**Matching a target minimum direct gap within crystals that contain phosphorus**

Task: among 13 crystals that contain phosphorus, find one with a minimum direct gap of 5.417 eV, within 0.100 eV. I compute one candidate at a time, using PBE0@PBE in GPAW. The structures were relaxed beforehand with PBE. The mean atomic mass is known in advance for all candidates:

```
candidate,mean atomic mass (u)
Al3SbAsP (P3m1),51.43
Al2GaAsP2 (Imm2),43.43
AlGa2P3 (C222),43.23
AlGaSbP (I2_12_12_1),62.36
Ga3InP4 (Cm),55.99
SnPS3 (P2_1/c),49.17
Sr3GaPO7 (P6_3mc),39.63
AlBP2 (Pm),24.93
AlIn2As2P (Cm),72.91
AlGa2As2P (Imm2),57.87
CdP2O6 (C2/c),30.04
AlInP2 (P3m1),50.94
Ga5AsP4 (Cm),54.74
```

I rely on a trend seen in earlier results for crystals that contain phosphorus: a higher mean atomic mass usually means a smaller minimum direct gap. AlInP2 comes first. It gives 2.915 eV. That is below the target. Next is CdP2O6, with a lower mean atomic mass of 30.04 u. Result: 6.538 eV. Linear estimate: the target lies near a mean atomic mass of 36.51 u. The closest remaining candidate is Sr3GaPO7 (39.63 u), which gives 5.367 eV. So this is the one, and I stop here.